### Searching crystals that contain oxygen for a given mean nearest-neighbour distance

Among 13 crystals that contain oxygen, which one has a mean nearest-neighbour distance of 2.1424 Å, within 0.0200 Å? I find out with SCAN calculations in VASP, one crystal at a time.

For each candidate I already have the mean atomic mass, shown in the table below.

```
candidate         structure  mean atomic mass (u)
Li2InRhO4             P-3m1                 36.95
Ba2ZrO4              I4/mmm                 61.41
Hf3Nb2O10            I4/mmm                 58.75
SnPbO3     cubic perovskite                 74.78
LiTaNbHO6                R3                 37.78
Zr2HfTiO8              C222                 44.73
ScAlIn2O6                Cm                 39.76
SrTiAl2O6             I-42m                 28.54
In6WO12                 R-3                 56.04
CaZrSeO2             P4/mmm                 48.45
LiInO2             I4_1/amd                 38.44
LuGaO3                  R3m                 58.54
MgCO3                  R-3c                 16.86
```

In earlier results for crystals that contain oxygen, the mean atomic mass and the mean nearest-neighbour distance mostly rise together: a higher mean atomic mass usually means a larger mean nearest-neighbour distance. I let this guide the search. For SrTiAl2O6, the first candidate, I get a mean nearest-neighbour distance of 1.9547 Å. I need a higher value, so I go to a crystal with a higher mean atomic mass. For ScAlIn2O6, with 39.76 u, I get 1.9777 Å. Since the value is too low, I move to CaZrSeO2, whose mean atomic mass is higher at 48.45 u. The result is 2.3582 Å. The last two results, joined by a straight line, point to a mean atomic mass of about 43.52 u. I pick Zr2HfTiO8, the nearest remaining candidate with 44.73 u, which gives 2.0078 Å. At this point I have to report that the search found nothing. From the rule I followed and the results collected, the mean atomic mass of the wanted crystal should lie between 44.73 u and 48.45 u. No candidate still on my list has a mean atomic mass in that range. For comparison, the closest result was Zr2HfTiO8's, 2.0078 Å.